At which biaxial strain in its plane does the mean nearest-neighbour distance of ZrHfTaS6 (single layer) reach 2.522 Å, within 0.001 Å? MACE-MPA-0 calculations in MACE answer this. Only the settings 0, +0.75, +1.5 and +3 % can be computed.

The search starts at +3 %, which gives 2.531 Å.

So far the result is too high. Because stretching a crystal usually moves its atoms apart, the search moves to +0.75 %. The result there is 2.517 Å.

By a linear estimate the target lies at about +1.55 %. The run at +1.5 %, the nearest setting, gives 2.522 Å.

The value falls within the tolerance, and no further runs are needed.